The task is to find, among 12 crystals that contain boron, a crystal with a formation energy of 1.1416 eV/atom within 0.0800 eV/atom. We calculate one candidate after another with rVV10, using VASP 6.6.1. Each candidate's mean nearest-neighbour distance is known from earlier calculations. The values are as follows.

```
candidate  structure  mean nearest-neighbour distance (Å)
InBN2           C2/m                                 1.63
AlGa2B2N5       Imm2                                 1.71
BN           WC type                                 1.83
GaB3As2N2       Pmm2                                 1.65
AlB2N3           R32                                 1.54
GaB2As3         Imm2                                 2.17
InB2N3           R32                                 1.58
InBN2          P-6m2                                 1.89
GaB3Sb2N2       Pmm2                                 1.71
NiBN2          P-6m2                                 1.65
CuBSe2         I-42d                                 2.19
B4AsN3          Amm2                                 1.56
```

Earlier results show a trend for crystals that contain boron. When their mean nearest-neighbour distance is larger, their formation energy is mostly higher as well, so I let this guide the choice.

1. The search opens with GaB3As2N2, which gives 0.1523 eV/atom.
2. This is below the target, so we pick a crystal with a larger mean nearest-neighbour distance next: InBN2 (P-6m2), with a mean nearest-neighbour distance of 1.89 Å. It gives 1.1699 eV/atom.

That is close enough to 1.1416 eV/atom, and the search ends with this crystal.